Search for a target formation energy among crystals that contain molybdenum

I was looking for one among 12 crystals that contain molybdenum with a formation energy of -0.74 eV/atom, to within 0.01 eV/atom. Each candidate was calculated in turn in UPET 0.3.1 using PET-OMat-S+D3(BJ).

For each candidate, the volume per atom from earlier calculations is shown in the table.

```
candidate,structure,volume per atom (Å³)
Mo2TeSe3,P3m1,20.81
Mo3TeSe4S,Cm,20.18
WMoS4,Pmmn,17.57
WMoSe2S2,P3m1,18.62
W3MoTe2S6,Pm,19.52
MoTeSe,P-6m2,21.84
W3MoTe2Se5S,Pm,20.89
W3MoTe2Se6,Pmm2,21.15
WMoTe2Se2,P-6m2,21.96
Mo4Te2Se3S3,P3m1,19.84
MoSe2,R3m,19.71
Mo4TeSe7,Cm,20.38
```

Earlier results for crystals that contain molybdenum showed that those with a larger volume per atom mostly had a higher formation energy, so I used that to guide the choice. I started with Mo3TeSe4S, which gave -0.66 eV/atom. Too high, so I moved to a smaller volume per atom and tried W3MoTe2S6, whose volume per atom is 19.52 Å³. The result was -0.73 eV/atom. That matched the target of -0.74 eV/atom within the tolerance, which made this crystal the answer.